## Step by step: matching a target maximum zone-centre phonon frequency without LO shift among crystals of space group P-3m1

The task is to pick, from 10 crystals of space group P-3m1, a crystal whose maximum zone-centre phonon frequency without LO shift is 605.81 cm⁻¹, give or take 20.00 cm⁻¹. Each candidate is calculated in turn with PET-MAD-S 1.6, using UPET 0.3.1.

The following table gives one value per candidate: its bulk modulus, as found in earlier calculations.

```
candidate  bulk modulus (GPa)
CuAuGe2                   103
SrCaCu2P2                  70
Ge3Se2S                    57
NbAl2Ru3                  211
Hf6CN5                    226
V3WP4                     188
Cs2NaI3                    11
WMo2N3                    308
LiIn2Cu3                   64
BaCa2F6                    74
```

Earlier calculations on crystals of space group P-3m1 show a trend that guides our choice: crystals of this kind with a higher bulk modulus mostly have a higher maximum zone-centre phonon frequency without LO shift. First we take V3WP4, for which the maximum zone-centre phonon frequency without LO shift is 454.65 cm⁻¹. Too low, so next comes WMo2N3 with a higher bulk modulus of 308 GPa, giving 602.78 cm⁻¹. We can stop here: this crystal meets the target of 605.81 cm⁻¹.